Out of 10 crystals of space group Cmc2_1, we want one whose band gap comes to 0.943 eV, with a tolerance of 0.200 eV. The band gap is computed with rev-vdW-DF2 in VASP, one candidate after another.

We start from the mean nearest-neighbour distance of each candidate, which earlier calculations provide. The table shows the values.

\begin{tabular}{lr}
\hline
candidate & mean nearest-neighbour distance (Å) \\
\hline
Sn2SbS2Cl3 & 2.64 \\
CuGeO2 & 1.93 \\
SnTe & 2.95 \\
Sn2SbS2Br3 & 2.71 \\
HI & 1.67 \\
SnPbO2 & 2.17 \\
HCl & 1.32 \\
Sn4Te3S & 2.82 \\
HBr & 1.47 \\
GeSnO2 & 1.98 \\
\hline
\end{tabular}

The choice is guided by what earlier results show for crystals of space group Cmc2_1: where the mean nearest-neighbour distance is larger, the band gap is mostly smaller.

We start with HI, which gives 2.937 eV. That is too high, so we move to a crystal with a larger mean nearest-neighbour distance: SnPbO2, at 2.17 Å. It gives 1.465 eV. Too high. We pick Sn2SbS2Cl3, whose mean nearest-neighbour distance is larger at 2.64 Å, and obtain 0.824 eV. With this result, the crystal we were after has been found.